We searched for the share of As replaced by Sb that brings the lattice parameter b of Al2GaAs2P (Cm) to 3.9531 Å within 0.0100 Å, using MACE-MPA-0+D3(BJ) in MACE 0.3.16. We can run at 0, 25, 50, 75 and 100 % and at no other setting.

The run at 50 % comes first and gives 4.0498 Å.

The value is too high. With only one point, the direction is unclear, so we try 100 %, which gives 4.1566 Å.

A linear estimate from the last two runs puts the target at about 5 %, so we run the closest setting, 0 %, and get 3.9546 Å.

The result is within tolerance, which ends the search after three runs.